The task is to find the pressure at which the maximum zone-centre phonon frequency without LO shift of LaAl2 (cubic Laves) reaches 361 cm⁻¹, within 2 cm⁻¹. We answer this with PBEsol calculations in GPAW 26.7.0. Runs can only be done at the following settings: 0, 1.5, 3, 4.5 and 6 GPa.

Our starting point is 0 GPa, with a result of 328 cm⁻¹. The first run used the setting at one end of the range, and its result was too low. That leaves only the settings on one side, so the next run uses 3 GPa, which gives 351 cm⁻¹. A linear estimate from the last two runs points to about 4.3 GPa. We take 4.5 GPa, the closest available setting, and get 362 cm⁻¹. That falls within the tolerance, so the search is finished.